Calculations with PBE in Quantum ESPRESSO are used to find which of 16 films with (001) faces that contain germanium has an ionisation energy of 5.17 eV. Candidates are taken one by one, and a deviation of up to 0.10 eV is accepted. Previous calculations provide the band gap for all candidates:

| candidate | crystal structure | film | band gap (eV) |
|---|---|---|---|
| SiGeSn2(001) | C2/m | 7.5 Å, H-capped | 0.747 |
| Si2Ge(001) | C2/m | 11.5 Å, H-capped | 0.946 |
| TiGe2O6(001) | C2 | 11.7 Å | 4.038 |
| Al4GeO8(001) | C2/m | 7.6 Å | 1.674 |
| MgGeO3(001) | C2/m | 11.9 Å | 2.584 |
| Ga2Ge2O7(001) | C2/c | 9.3 Å | 2.810 |
| GeO2(001) | rutile | 4.4 Å | 0.482 |
| Si4Ge(001) | C2/m | 8.3 Å, H-capped | 1.512 |
| GeSnO4(001) | P2_1/c | 5.1 Å | 1.059 |
| Ge(001) | P4_32_12 | 8.9 Å, H-capped | 1.298 |
| Si3Ge(001) | Cmcm | 7.8 Å, H-capped | 1.251 |
| Ge5S2O8(001) | – | 9 Å, S at the surface | 1.478 |
| Ge5Se2O8(001) | – | 9 Å, Se at the surface | 1.179 |
| SiGeO4(001) | P2_1 | 14.3 Å | 2.598 |
| GeTe(001) | Pnma | 8.5 Å | 0.612 |
| HfGeO4(001) | I4_1/a | 5.3 Å | 3.191 |

In films with (001) faces that contain germanium, as earlier results show, the ionisation energy mostly rises with the band gap: a larger band gap goes with a higher ionisation energy. This guides the search.

The first candidate is Ge5S2O8(001). Its ionisation energy comes out as 6.93 eV. Too high. The search moves to a smaller band gap and takes GeTe(001) (0.612 eV). Its result is 4.63 eV. A straight line through the last two results puts the target at a band gap of about 0.815 eV. Of the remaining candidates, SiGeSn2(001) comes nearest, with 0.747 eV, and gives 4.85 eV. The result is below the target. A crystal with a larger band gap is next, Si2Ge(001) at 0.946 eV, and it gives 4.56 eV. The rule of thumb fails for Si2Ge(001), whose result moved away from the target. The band gap is only part of the picture. The search goes on. Since the value is too low, Ge(001) is chosen next for its larger band gap, 1.298 eV. It gives 5.14 eV. That settles it: this is the crystal that was looked for.